The aim is to find, among 12 crystals that contain aluminium, a crystal whose effective electron mass equals 0.34 mₑ to within 0.02 mₑ. Candidates are evaluated successively by AM05 calculations with VASP 6.6.1. The geometries used here were obtained from an earlier relaxation with PBEsol.

The following table gives the band gap of the candidates, taken from previous calculations.

```
candidate    structure  band gap (eV)
AlGa2BN4            Cm          2.851
YAlGa2P4            Pm          0.905
Al2GaF9         P4/mmm          5.106
ScAl2N3         P6_3mc          3.198
ScAl2GaInN5         Cm          2.139
AlGa2In3P6          C2          1.255
Al2GaIn2N5        Imm2          1.055
Al2GaBN4          P3m1          3.305
Al4GaIn3O12         R3          2.738
AlInO3             R3c          2.464
Na2Al3AgO6        C2/c          2.132
Al4Ga3InO12         R3          3.486
```

Among crystals that contain aluminium, previous calculations indicate that a larger band gap generally accompanies a larger effective electron mass, and the selection is made accordingly.

The search starts with AlGa2In3P6, which gives 0.11 mₑ.

The result being too low, the search proceeds to AlInO3, whose band gap of 2.464 eV is larger. It returns 0.29 mₑ.

A straight line through the last two results places the target at a band gap of about 2.800 eV. Among the remaining candidates, AlGa2BN4 (2.851 eV) comes closest and gives 0.33 mₑ.

Accordingly, this is the crystal in question, and the search ends here.